**Finding the biaxial strain in the (001) plane that gives Li2AlNiO4 (C2/m) the wanted volume per atom**

At which biaxial strain in the (001) plane does Li2AlNiO4 (C2/m) have a volume per atom of 8.070 Å³? We accept a deviation of 0.020 Å³. The calculations use PBEsol in VASP. The available settings are -1.5, -0.75, 0, +0.75 and +1.5 %. No other values can be used.

At -1.5 %, the first run gives 7.982 Å³.

So far the result is too low. We use a known fact here: stretching a crystal usually gives it more volume. This points to 0 %, which gives 8.146 Å³.

From the last two runs, a straight line points to about -0.70 %. We use -0.75 %, the nearest available setting. The result is 8.062 Å³.

The result is within the tolerance. The search is done.